The target is a band gap of 2.03 eV ± 0.02 eV for Al2AsP (P3m1). The biaxial strain in the (0001) plane is varied and each setting is evaluated with G0W0@PBE in VASP 6.6.1. The calculations used structures relaxed at the PBEsol level. Calculations are available only at the following settings: 0, +1.2, +2.4 and +3.6 %.

An initial run at 0 % gives 2.41 eV.

With the first result, obtained at the end of the range, exceeding the target, the remaining candidates all lie on one side. +2.4 % follows and yields 2.31 eV.

Since the previous step was too small, the next setting is +3.6 %, with 2.04 eV.

This agrees with the target within the tolerance. The search ends after three runs.